We look for a volume per atom of 29.25 Å³, within 0.50 Å³, among 14 crystals of space group C2/m. Each candidate is calculated in turn with MACE-MPA-0+D3(BJ) in MACE 0.3.16.

Below, the candidates are listed with their known mean atomic masses.

```
candidate,mean atomic mass (u)
AlGaS3,38.58
BiSbTeSe2,123.26
WMoS4,68.01
In2CuAuO4,69.27
Li3AlGa2O6,23.60
ZrHf4Se10,106.33
LaCO,55.64
HgSiO3,55.33
Ce3HfO8,60.57
Rb3GaO3,53.45
Na3GaO3,26.67
Sc2Si2O7,23.46
K3GaO3,33.57
NbCl4,46.94
```

To choose among the candidates, we use what earlier results show for crystals of space group C2/m: a higher mean atomic mass mostly comes with a larger volume per atom.

The search begins with K3GaO3, whose volume per atom is 17.79 Å³. Too low, so a higher mean atomic mass is wanted next. ZrHf4Se10, with 106.33 u, gives 24.02 Å³. That is below the target, so the next candidate has a higher mean atomic mass: BiSbTeSe2, at 123.26 u. It gives 29.12 Å³. This crystal is the one that was looked for, so the search stops here.